# A target effective hole mass among crystals that contain magnesium

The search here runs through 12 crystals that contain magnesium, looking for an effective hole mass of 0.672 mₑ within 0.020 mₑ. Each candidate is calculated in turn with PBEsol, using Quantum ESPRESSO 7.5.

Previous calculations supply the minimum direct gap for all of the candidates, collected here.

```
candidate	structure	minimum direct gap (eV)
MgWPb2O6	Fm-3m	2.7
MgS	zinc blende	3.3
MgZn4O5	I-4	1.1
MgTa2O6	P4_2/mnm	3.0
Mg2Cd2TeSe3	P3m1	0.9
MgS	P6_3mc	3.3
Mg4TeSe2S	Pm	1.8
Mg2Cd2TeSeS2	Amm2	1.0
Mg3Zn4CdO8	Pm	0.9
Ca2MgO3	P-3m1	4.4
MgZn6O7	R3m	0.8
MgZn3Se4	R3m	1.4
```

Among crystals that contain magnesium, a larger minimum direct gap has mostly gone together with a larger effective hole mass in earlier results, and that pattern guides the search.

First up is MgWPb2O6, with a result of 0.455 mₑ. To bring the value up, a crystal with a larger minimum direct gap is chosen: MgS (zinc blende), at 3.3 eV. It gives 0.664 mₑ. This crystal fits, and the search ends here.